## Finding the share of Te replaced by Se that gives BaTe (rock salt) a chosen band gap

This example asks at which share of Te replaced by Se the band gap of BaTe (rock salt) equals 1.96 eV, to within 0.02 eV. We answer it by calculations in VASP with PBE+D4. Calculations are available only at the following settings: 0, 25, 50, 75 and 100 %.

The search begins at 0 %, where the result is 1.57 eV. Since the first run already sat at one end of the range of settings and its value was too low, the remaining candidates all lie on one side of it. Of these, 25 % comes next, and it gives 1.65 eV. The direction was right, but the step was too small. A run further on, at 75 %, gives 1.83 eV.

The last step went the right way but not far enough, so the next run is at 100 %, further on. It gives 1.97 eV. That is close enough to 1.96 eV, and the search stops after four runs. By interpolation between the runs, we can estimate that exactly 1.96 eV is reached at about 98.2 %.